Screening crystals of three elements for a target minimum direct gap

Goal: among 12 crystals of three elements, find one with a minimum direct gap of 5.083 eV within 0.200 eV. The minimum direct gap is computed with r2SCAN in GPAW 26.7.0 for one candidate after another. All structures used here had already been relaxed with PBE. The mean atomic mass of each candidate is known in advance, as listed here.

```
candidate,structure,mean atomic mass (u)
YIn2N3,P-3m1,60.1
NaTlI2,P4/mmm,120.3
ZrSiO4,F-43m,30.6
TiSnO4,I-4m2,38.4
VGaC2,R3m,36.2
CeSO,half-Heusler,62.7
SiGeO4,P6_3,27.5
YScO3,R-3c,36.4
Rb2HfF6,P-3m1,51.5
Ta3SbO10,Pmm2,58.9
AgInTe2,I-42d,119.5
HgZnTe2,R3m,130.3
```

Earlier results for crystals of three elements show that those with a higher mean atomic mass mostly have a smaller minimum direct gap. This relation guides the choice among the candidates.

1. Starting with TiSnO4, I obtain a minimum direct gap of 3.057 eV.
2. Since the result is below the target, I picked a crystal with a lower mean atomic mass: SiGeO4, at 27.5 u. It gives 5.007 eV.

That matches the target of 5.083 eV, and the search ends after two runs.